There are 14 candidates, all films that contain chlorine. The goal is an ionisation energy of 6.05 eV, with a tolerance of 0.10 eV. Calculations use HSE06@PBE in GPAW, one crystal at a time. All crystal structures come from an earlier relaxation with PBEsol. The table lists the band gap for each candidate. The values come from earlier calculations.

| candidate | crystal structure | film | band gap (eV) |
|---|---|---|---|
| NaClO3(001) | P2_1/m | 12.4 Å | 6.761 |
| Sr2CN2Cl2(010) | C2/m | 4.2 Å | 4.312 |
| Si3Cl(0001) | – | 10 Å, H-capped, Cl at the surface | 1.354 |
| BiSeCl(001) | Pnma | 11.2 Å | 2.403 |
| PbClF(100) | P4/nmm | 6.1 Å | 4.341 |
| RbK2Cl3(110) | I4/mmm | 9.5 Å | 6.146 |
| CsBiClF5(11-20) | – | 8 Å, Cl at the surface | 3.825 |
| Sr2MgH5Cl(10-10) | – | 9 Å, Cl at the surface | 3.324 |
| SrCl2(111) | fluorite | 4.0 Å | 6.367 |
| Li3AgPCl(11-20) | R3m | 14.2 Å | 2.311 |
| CaCl2(110) | fluorite | 9.4 Å | 5.893 |
| Li5BrCl4(010) | Immm | 7.7 Å | 5.890 |
| K2MgCl4(100) | I4/mmm | 9.8 Å | 5.876 |
| Na5Br2Cl3(100) | C2/m | 4.5 Å | 5.757 |

Earlier results cover films that contain chlorine. In these, the ionisation energy is mostly higher where the band gap is larger. The search uses this as a guide.

First up: NaClO3(001), with a calculated ionisation energy of 7.84 eV.

The result exceeds the target. So the search moves to a smaller band gap, picking Sr2CN2Cl2(010) (4.312 eV). The result is 6.02 eV.

The result matches 6.05 eV. This crystal is the answer.